I look for the strain along [0001] under uniaxial stress that gives YScAlN3 (P3m1) a minimum direct gap of 1.412 eV, within 0.004 eV. Method: PBEsol, run in VASP. I have no settings other than -2, -1, 0, +1 and +2 % to work with.

I start at 0 %. It gives 1.393 eV. Too low. One run does not show which way to go, so I try -2 %. It gives 1.347 eV. The last two points, joined by a straight line, put the target near +0.8 %. Closest available: +1 %. It gives 1.412 eV. This is close enough to 1.412 eV. The search ends after three runs.

All runs described above are listed below in the order I made them.

```
strain (%)  minimum direct gap (eV)
0                             1.393
-2                            1.347
1                             1.412
```